Tuning the mean nearest-neighbour distance of InP (zinc blende) by share of P replaced by Sb

For InP (zinc blende), the share of P replaced by Sb is varied until the mean nearest-neighbour distance is within 0.01 Å of 2.60 Å. The runs use PBEsol in VASP. The available settings are limited to 0, 25, 50, 75 and 100 %.

At 75 %, the first calculation gives 2.68 Å.

The result lies above the target. With only one run the trend is unknown, so 100 % is tried next and gives 2.82 Å.

A straight line through the last two runs reaches the target at about 61 %. The nearest available setting is 50 %, which gives 2.64 Å.

Since the last step fell short of the target, the next setting is 0 %. The result is 2.55 Å.

The last two runs define a straight line that meets the target at about 28 %. Running at the nearest available setting, 25 %, gives 2.60 Å.

With this result the target of 2.60 Å is met within the tolerance, after five runs in total.